**Tuning the mean nearest-neighbour distance of CaGaGeH (P3m1) by share of Ca replaced by Sr**

The task is to locate the share of Ca replaced by Sr for which the mean nearest-neighbour distance of CaGaGeH (P3m1) equals 2.107 Å, with a tolerance of 0.003 Å. All runs use SevenNet-0+D3(BJ) in SevenNet 0.13.0. Runs can be carried out at 0, 33.3, 66.7 and 100 %, and at no other settings.

The first run, at 33.3 %, gives 2.101 Å.

The value is too low. Since one run alone does not indicate the direction, a second calculation follows at 66.7 %, yielding 2.116 Å. The target 2.107 Å falls between the results for 33.3 % and 66.7 %, which are adjacent settings. Both miss the tolerance. Closest: 33.3 %, at 2.101 Å. A straight line between the two results crosses the target near 47 %.